## Searching crystals that contain fluorine for a crystal with the wanted isotopically pure lattice thermal conductivity at 300 K

Among 9 crystals that contain fluorine, I look for one with an isotopically pure lattice thermal conductivity at 300 K of 18.14 W/(m K), within 0.60 W/(m K), calculating one candidate at a time with PET-OMat-S in UPET. Here is the known mean atomic mass of every candidate.

```
candidate,structure,mean atomic mass (u)
AlF3,R-3c,20.99
BaF2,fluorite,58.44
ZnF2,rutile,34.46
Mg2NF,I4_1/amd,20.40
CaClF,P4/nmm,31.51
CsCaF3,cubic perovskite,46.00
CaF2,fluorite,26.02
MgF2,rutile,20.77
NaF,rock salt,20.99
```

For crystals that contain fluorine, earlier results show the isotopically pure lattice thermal conductivity at 300 K mostly falling as the mean atomic mass rises. I use this to pick the next candidate. First comes CaF2. Its isotopically pure lattice thermal conductivity at 300 K is 6.94 W/(m K). The value is too low. Next is MgF2, with a lower mean atomic mass of 20.77 u, and it gives 18.08 W/(m K). This lies within the tolerance, so the search ends with this crystal after two runs.